The target is a lattice parameter c of 3.1192 Å for Si3N4 (P6_3/m), within 0.0300 Å, and the setting to be found is the share of Si replaced by Sn. All runs use MS2 in VASP. The available settings are limited to 0, 16.7, 50, 83.3 and 100 %, and no runs are possible between or beyond them.

The first run, at 83.3 %, gives 3.3320 Å.

Since the result is too high and the direction is not known from a single run, we try 16.7 %. This gives 2.9804 Å.

Drawing a straight line through the last two results gives about 43 % for the target. The closest setting that can be run is 50 %. It gives 3.1287 Å.

With this result inside the tolerance, the search for 3.1192 Å is complete after three runs.